## Crystals that contain lanthanum: search by maximum zone-centre phonon frequency without LO shift

The goal is to find, among 13 crystals that contain lanthanum, one with a maximum zone-centre phonon frequency without LO shift of 854 cm⁻¹ ± 20 cm⁻¹. Each candidate is calculated with PET-OMAD-S in UPET. Previous calculations provide the mean nearest-neighbour distance of every candidate, as listed below.

```
candidate      structure  mean nearest-neighbour distance (Å)
LaHg           CsCl type                               3.3229
La2AlPtPb2          Imm2                               2.8715
LaPt                Cmcm                               2.9814
La3Ga2TlPb3           P3                               2.9810
NaLaS2              R-3m                               2.9021
CsKLaAgCl6         F-43m                               2.8942
LaVO4           I4_1/amd                               1.8381
LaAgPb2           P4/nmm                               3.1448
LaMg2        cubic Laves                               3.2479
CaLaCu4Ge4          C2/m                               2.5677
La2CdPb             Amm2                               3.1649
LaAl2Ag           P4/nmm                               2.9754
Ba2LaNbO6           C2/m                               2.1671
```

Previous results for crystals that contain lanthanum show mean nearest-neighbour distance and maximum zone-centre phonon frequency without LO shift moving in opposite directions in most cases, with a larger mean nearest-neighbour distance usually paired with a lower maximum zone-centre phonon frequency without LO shift. This guides the selection. Starting with CaLaCu4Ge4, we obtain a maximum zone-centre phonon frequency without LO shift of 235 cm⁻¹. That is too low, so a crystal with a smaller mean nearest-neighbour distance comes next: LaVO4, with a mean nearest-neighbour distance of 1.8381 Å. It gives 842 cm⁻¹. LaVO4 gives 842 cm⁻¹, which meets the target of 854 cm⁻¹. In total this needed two runs.